**Screening films with (11-20) faces for a crystal with a given ionisation energy**

Which of 13 films with (11-20) faces has an ionisation energy of 7.10 eV, within 0.10 eV? We answer this by calculating candidates one by one with PBEsol in the unnamed code.

Earlier calculations give the band gap for every candidate, as listed in the following table.

| candidate | crystal structure | film | band gap (eV) |
|---|---|---|---|
| ZnInAsSe(11-20) | R3m | 12.5 Å | 0.998 |
| AlBiO3(11-20) | R3c | 5.4 Å | 2.327 |
| GeSnPb3C3(11-20) | P3m1 | 3.9 Å | 0.702 |
| MgZnO2(11-20) | R3m | 8.1 Å | 1.823 |
| Ga4BSb2As3(11-20) | R3m | 8.0 Å | 0.491 |
| NaAuSe(11-20) | P6_3/mmc | 6.6 Å | 1.248 |
| MgCdS2(11-20) | P3m1 | 10.2 Å | 2.355 |
| Al3InN4(11-20) | P3m1 | 6.4 Å | 1.516 |
| Zn2Hg3Te4Se(11-20) | R3m | 4.4 Å | 1.664 |
| GaInF6(11-20) | R-3 | 10.3 Å | 3.272 |
| SnC(11-20) | wurtzite | 5.3 Å, H-capped | 2.921 |
| LiTaO3(11-20) | R3c | 7.7 Å | 3.130 |
| CaFeSO(11-20) | P6_3mc | 3.7 Å | 0.372 |

The choice is guided by a trend seen in earlier results for films with (11-20) faces: a larger band gap mostly comes with a higher ionisation energy.

Starting with MgCdS2(11-20), we obtain 6.25 eV.

That falls short, so a crystal with a larger band gap is next. For SnC(11-20), with a band gap of 2.921 eV, we find 5.00 eV.

Here the rule of thumb fails: SnC(11-20) lies further from the target, which shows that the band gap is not the only factor. Since the result is too low, we move to GaInF6(11-20), whose band gap of 3.272 eV is larger. Its result is 9.76 eV.

A linear estimate from the last two results suggests a band gap near 3.076 eV. The closest remaining candidate is LiTaO3(11-20), at 3.130 eV, which yields 7.04 eV.

The result agrees with 7.10 eV within the tolerance, so this is the crystal that was sought.